The search covers 12 crystals that contain strontium and seeks a density of states near the Fermi level of 0.117 states/eV per atom, within 0.020 states/eV per atom. Each step is one LDA calculation in GPAW.

From earlier calculations, the candidates have the following mean nearest-neighbour distances:

| candidate | mean nearest-neighbour distance (Å) |
|---|---|
| SrSn (Cmcm) | 3.1357 |
| SrCuPbO3 (Imm2) | 2.1060 |
| SrAl2 (P6/mmm) | 2.8838 |
| SrPd2Ge2 (I4/mmm) | 2.6499 |
| SrLaGe4 (P6/mmm) | 2.7814 |
| SrTaSeO2 (P4/mmm) | 2.2879 |
| SrAg2Ge2 (I4/mmm) | 2.6845 |
| SrPd2Si2 (I4/mmm) | 2.6033 |
| SrVSeO2 (P4/mmm) | 2.2082 |
| SrAl2Ag2 (I4/mmm) | 2.7483 |
| SrCaCuO3 (Imm2) | 2.0582 |
| SrGa2 (P6/mmm) | 2.7677 |

Since earlier results for crystals that contain strontium mostly pair a larger mean nearest-neighbour distance with a higher density of states near the Fermi level, the search is guided by the mean nearest-neighbour distance.

First candidate: SrVSeO2, with 0.447 states/eV per atom. Since the value is too high, the next candidate has a smaller mean nearest-neighbour distance: SrCaCuO3, with 2.0582 Å. Result: 0.114 states/eV per atom. This matches the target of 0.117 states/eV per atom, so this crystal is the one sought. The search ends after two runs.